This search runs through 12 crystals of space group R3m one at a time, calculating the mean nearest-neighbour distance with PBE in GPAW, until one gives 2.202 Å within 0.020 Å.

Candidates, with their mean atomic mass as already known:

| candidate | mean atomic mass (u) |
|---|---|
| SiGe | 50.4 |
| Rb2Ba3Sr3 | 105.7 |
| ZrTaC2 | 74.0 |
| Zr2NiPtSn2 | 112.3 |
| LiAlS2 | 24.5 |
| Ti2NiPtSn2 | 97.8 |
| Zn2SeS | 60.4 |
| GaInSbP | 84.3 |
| AlGa3AsP3 | 50.5 |
| Cu4SnSb10 | 106.0 |
| RbClO3 | 33.8 |
| InTlGeI3Cl3 | 97.7 |

Among crystals of space group R3m, a higher mean atomic mass has mostly gone with a larger mean nearest-neighbour distance in earlier results. The search uses this as a guide.

The search starts with Cu4SnSb10, which gives 2.567 Å. The result exceeds the target. Next comes GaInSbP, whose mean atomic mass is lower at 84.3 u. Result: 2.520 Å. Since the value is above the target, the search moves to a lower mean atomic mass. ZrTaC2, at 74.0 u, yields 2.095 Å. Total: three runs. Expected mean atomic mass of the wanted crystal, from the data and the guiding rule: 74.0 u to 84.3 u. No untried candidate lies within these bounds, so the search closes here. The closest result was that of ZrTaC2, with 2.095 Å.